In this example we had 10 crystals of space group P3m1 and wanted to find one with a volume per atom of 24.4 Å³, within 0.5 Å³. We calculated the volume per atom with PET-MAD-S 1.6+D3(BJ) in UPET 0.3.1, one candidate at a time. The mean atomic mass of each candidate was known beforehand and is listed below.

```
candidate  mean atomic mass (u)
CuBiSbCl                    107
Mg3CdSeS3                    45
MgCdTe2                      98
In6SbAs5                     99
ZrSnSe2S2                    72
Al8Se7S                      50
Al2BP3                       26
Zn3CdS4                      55
TiSn3SeS7                    59
Si4GeC5                      25
```

From earlier results we knew that, for crystals of space group P3m1, the volume per atom mostly rose with the mean atomic mass. So when we needed a larger volume per atom, we looked at candidates with a higher mean atomic mass.

The search started with Mg3CdSeS3. The calculation gave 23.8 Å³. We were below the target. Following the rule of thumb, we tried Al8Se7S, whose mean atomic mass of 50 u is higher. The result was 24.5 Å³. The value lay within the tolerance, so this crystal was the one, and the search was complete after two runs.